Pressure as a means to set the mean nearest-neighbour distance of Zr2TiO6 (Immm)

At which pressure does the mean nearest-neighbour distance of Zr2TiO6 (Immm) come to 2.142 Å, within 0.001 Å? This is answered with MACE-MPA-0 in MACE. The available runs are limited to 0, 1.5, 3 and 6 GPa.

The first setting is 0 GPa. It gives 2.147 Å. So far the value is too high. It is known that pressure usually brings the atoms closer together. The search therefore moves to 3 GPa, which gives 2.137 Å. A straight line through the last two runs reaches the target at about 1.5 GPa. The nearest setting available is 1.5 GPa. It gives 2.142 Å. At 1.5 GPa, the value is 2.142 Å. This meets the target.

The table that follows summarises the runs. Their order is the order of calculation.

```
pressure (GPa)  mean nearest-neighbour distance (Å)
0                                             2.147
3                                             2.137
1.5                                           2.142
```